## Identification of a crystal with a prescribed band gap among crystals of space group C2 that contain oxygen

Which of 10 crystals of space group C2 that contain oxygen has a band gap of 2.85 eV, within 0.20 eV, is examined here with HSE06 in VASP 6.6.1, the band gap being calculated for one candidate at a time.

Earlier calculations provide the volume per atom for each candidate, as summarized below.

```
candidate    volume per atom (Å³)
Si2GeO6                      13.4
LaYSi2O7                     13.7
Li2Ga2TeO3                   17.3
Al2Ag2SO3                    14.7
Zr2HfTiS4O4                  18.1
Ta3NbGa4O16                  10.6
Zr2HfTiS2O6                  16.6
Al2Ag2S3O                    20.5
TaNb3Ga4O16                  10.6
Zr2HfTiS6O2                  22.2
```

Earlier results for crystals of space group C2 that contain oxygen show that those with a larger volume per atom mostly have a smaller band gap. This trend was used to guide the choice of candidates. The first candidate is LaYSi2O7, for which a band gap of 6.49 eV is obtained. The result lies above the target. Accordingly, Al2Ag2S3O, whose volume per atom of 20.5 Å³ is larger, is calculated next and gives 2.99 eV. The candidate meeting the target is Al2Ag2S3O, with 2.99 eV.